Looking for the right volume per atom among crystals of space group R-3

The search here runs through 9 crystals of space group R-3, looking for a volume per atom of 32.4 Å³ within 0.4 Å³. Each candidate is calculated in turn with PBEsol, using the unnamed plane-wave code. The mean atomic mass of every candidate is already known and is listed below.

| candidate | mean atomic mass (u) |
|---|---|
| Sc6TeO12 | 31.0 |
| MnSnF6 | 36.0 |
| LiVC2O6 | 17.8 |
| C | 12.0 |
| Br | 79.9 |
| MnZnF6 | 29.3 |
| HfSnO3 | 69.0 |
| MgSnO3 | 38.2 |
| Mo6PbS8 | 69.3 |

Previous results offer a hint for crystals of space group R-3: where the mean atomic mass is higher, the volume per atom is mostly larger too. First up is LiVC2O6, with a result of 9.1 Å³. Below the target, then. Next in line is Br, chosen for its higher mean atomic mass of 79.9 u, and it gives 32.1 Å³. This is the crystal the search was looking for, found after two runs.